**Sifting through crystals that contain germanium for a given minimum direct gap**

Which of 14 crystals that contain germanium has a minimum direct gap of 4.088 eV, within 0.100 eV? Calculations with LDA in CP2K, one candidate at a time, can find out. These values rest on structures that had already been relaxed with a different method, PBEsol. The table below lists the mean atomic mass of each candidate, known beforehand.

| candidate | structure | mean atomic mass (u) |
|---|---|---|
| MgGeN2 | R3m | 31.2 |
| Si5GeN8 | Pm | 23.2 |
| TiGe2O6 | C2 | 32.1 |
| Zn4SiGeO8 | P3m1 | 35.0 |
| Ge5Te2Se2S | Cm | 80.8 |
| ZrGeO4 | I4_1/a | 38.0 |
| Al2SiGeO7 | Cm | 24.2 |
| Si15Ge | Amm2 | 30.9 |
| Si3Ge3N8 | Pm | 29.6 |
| GeCN2O | P2_1 | 25.7 |
| Si2Ge3Sn | Imm2 | 65.5 |
| Si2Ge | Cm | 42.9 |
| SiGe | C2/m | 50.4 |
| Si2Ge3SnN8 | Pm | 36.1 |

Previous results offer a hint for crystals that contain germanium: where the mean atomic mass is higher, the minimum direct gap is mostly smaller. The search starts with MgGeN2, which gives 0.160 eV. To bring the value up, a crystal with a lower mean atomic mass is chosen: Si5GeN8, at 23.2 u. It gives 4.183 eV. This is the crystal the search was looking for, found after two runs.